The biaxial strain in the (0001) plane is sought at which GaInSbAs (R3m) has a strain normal to the plane of -0.557 %, with a tolerance of 0.100 %. Calculations with LDA in GPAW 26.7.0 decide the question. The set of permitted settings is restricted to -2, -1, +1 and +2 %.

A first calculation at +2 % returns -1.224 %. The current result is too low, and a crystal that is stretched in a plane usually gets thinner across it. The search therefore moves to -1 %. Result: 0.635 %. A straight line through the last two runs reaches the target at about +0.9 %. The nearest available setting is +1 %, which gives -0.615 %. The deviation from -0.557 % is within the tolerance. The search is complete after three runs.